## Which biaxial strain in the plane normal to [001] yields the wanted pressure for TiSi2 (Cmcm)

Runs with r2SCAN in the unnamed code search for the biaxial strain in the plane normal to [001] that brings the pressure of TiSi2 (Cmcm) to -2.2 GPa, within 0.2 GPa. At -3.74, -2.91, +0.38, +1.24, +1.67, +2.28 and +4.91 % a run is possible, and at no other setting.

The first run, at -2.91 %, gives 5.8 GPa. The value so far is too high. Since stretching a crystal lowers the pressure in it, the next setting is +1.67 %. It gives -2.7 GPa.

Drawing a straight line through the last two results puts the target at about +1.40 %. The run at +1.24 %, the nearest setting, gives -2.1 GPa. Close enough to -2.2 GPa. The search stops after three runs.